Which pressure gives TaAlGe2O6 (Fm-3m) a density of 6.728 g/cm³, within 0.010 g/cm³? We address this with PET-MAD-S 1.6 calculations in UPET. Calculations are available only at 0, 2, 4 and 8 GPa.

Our first run uses 0 GPa and returns 6.593 g/cm³. The current result is too low. It is known that pressure raises the density. This points to 4 GPa, which yields 6.722 g/cm³. With this result inside the tolerance, the search stops.